The search covers 14 crystals of space group P3m1 and seeks a volume per atom of 30.439 Å³, within 0.400 Å³, using rVV10 in VASP for one candidate after another.

Each candidate comes with a known mean atomic mass, given below.

| candidate | mean atomic mass (u) |
|---|---|
| WSnS4 | 72 |
| ReSnSeS3 | 80 |
| Hf2TeS3 | 97 |
| WSnTe4 | 135 |
| W4TeS7 | 91 |
| W2SeS3 | 90 |
| ZnPbS2 | 84 |
| Mo2TeSeS2 | 77 |
| AlBAs2 | 47 |
| Pb3I5Br | 148 |
| TaNbTeSe3 | 106 |
| VWTe2S2 | 92 |
| WMo2Te2Se2S2 | 95 |
| Si2GeSn | 62 |

The search relies on a trend from earlier results for crystals of space group P3m1: where the mean atomic mass is higher, the volume per atom is mostly larger as well.

A calculation for ReSnSeS3, the first candidate, gives a volume per atom of 22.101 Å³.

Too low. A candidate with a higher mean atomic mass follows, namely TaNbTeSe3 at 106 u, and yields 24.413 Å³.

The value is too low, so WSnTe4, with a higher mean atomic mass of 135 u, comes next and gives 30.510 Å³.

This crystal meets the target of 30.439 Å³, so no further candidate follows.